Crystals of space group Pmna with a chosen formation energy

Here we look for a crystal among 8 crystals of space group Pmna with a formation energy of −0.346 eV/atom, within 0.050 eV/atom, calculating the formation energy with PBE in VASP candidate by candidate.

Below is the mean atomic mass of each candidate, known beforehand.

```
candidate  mean atomic mass (u)
SrGaSi                     61.8
ZnPdO2                     50.9
CdPdO2                     62.7
Sr2ZrHfO6                  54.1
MgPdO2                     40.7
HgPdO2                     84.8
ScTaPb2S6                  83.3
NiAu3Pb2                  177.3
```

For crystals of space group Pmna, earlier results point to a simple pattern: the mean atomic mass and the formation energy tend to rise together. A higher mean atomic mass mostly means a higher formation energy, and the choice follows from that.

1. The first crystal calculated is ZnPdO2. Its formation energy is −0.892 eV/atom.
2. That is below the target. Next comes ScTaPb2S6, with a higher mean atomic mass of 83.3 u, and it gives −0.917 eV/atom.
3. Against the rule of thumb, ScTaPb2S6 ends up further from the target. Clearly the mean atomic mass is not the only thing that matters here, so the search continues. To bring the value up, a crystal with a higher mean atomic mass is needed. HgPdO2, with a mean atomic mass of 84.8 u, gives −0.370 eV/atom.

That matches −0.346 eV/atom within the tolerance, so this crystal is the one sought, found after three runs.